### Which of the crystals of three elements has the wanted degree of spin polarisation near the Fermi level?

This example searches 9 crystals of three elements for a degree of spin polarisation near the Fermi level of 12 %, within 3 %. Using GPAW 26.7.0 with PW91, we calculate the candidates one by one. These calculations start from structures that had been relaxed with PBE, not with the method used for the values themselves. We start from the mean atomic mass, which is known for all candidates. It is listed here:

| candidate | structure | mean atomic mass (u) |
|---|---|---|
| MnBO3 | R-3c | 22.75 |
| Mn2TeS | R3m | 67.38 |
| VPtSi | P-62m | 91.37 |
| MnRh2Ge | Heusler | 83.35 |
| CsCuCl3 | P6_3/mmc | 60.56 |
| AlCo4Ge | P-6m2 | 55.89 |
| VRuSi | P-62m | 60.03 |
| Fe2CoPd | P-6m2 | 69.26 |
| CoCuPd | P3m1 | 76.30 |

Among crystals of three elements, earlier results show a general pattern: where the mean atomic mass is higher, the degree of spin polarisation near the Fermi level is mostly lower. This helps guide the search.

We begin with Mn2TeS. Its degree of spin polarisation near the Fermi level comes out as 48 %. This is too high, so a crystal with a higher mean atomic mass comes next: VPtSi, with 91.37 u. It gives 10 %. This crystal therefore meets the target, and the search stops after two runs.